**Finding the pressure at which Li2BiSbO6 (P4/m) reaches a given density**

Consider Li2BiSbO6 (P4/m). Calculations with PET-MAD-S 1.6 in UPET are used to find the pressure at which its density equals 6.138 g/cm³, to within 0.020 g/cm³. We are restricted to the settings 0, 3, 6, 9 and 12 GPa, and no other runs can be performed.

Starting at 6 GPa, we find 6.378 g/cm³. At this stage the value is too high. It is known that pressure raises the density, and so the setting 0 GPa should bring the value closer to the target. The run gives 6.125 g/cm³.

The result is within the tolerance of the target, so we stop here, having made two runs. By interpolation between the runs, the exact target of 6.138 g/cm³ corresponds to about 0.31 GPa.